Matching a set c-axis phonon-limited resistivity at 300 K within crystals of three elements

Which of the 10 crystals of three elements reaches a c-axis phonon-limited resistivity at 300 K of 203.5 μΩ cm, within 8.0 μΩ cm, follows from calculations with PBEsol in the unnamed plane-wave code, run for one candidate at a time. Each candidate already has a calculated Fermi velocity from earlier work, listed here:

```
candidate  structure  mean Fermi velocity (×10⁵ m/s)
TiIr2W        P4/mmm                             4.2
ZrVB2         P4/mmm                             6.2
Ti2InW        P4/mmm                             3.4
HfNbN           P3m1                             3.6
InNi2Cu       I4/mmm                             6.5
LiTiS2         P-3m1                             3.9
Nb2AlN          R-3m                             2.6
TiGa2Ag       P4/mmm                             4.9
TaSiC2          R-3m                             6.7
VWC2           P-3m1                             3.4
```

In earlier results for crystals of three elements, the c-axis phonon-limited resistivity at 300 K is mostly lower when the Fermi velocity is higher. The candidates are chosen with this in mind.

The first candidate is Ti2InW. Its c-axis phonon-limited resistivity at 300 K is 37.7 μΩ cm.

Since the value lies below the target, the search picks Nb2AlN, whose Fermi velocity of 2.6 ×10⁵ m/s is lower. It gives 199.8 μΩ cm.

Nb2AlN meets the target with 199.8 μΩ cm, after two runs.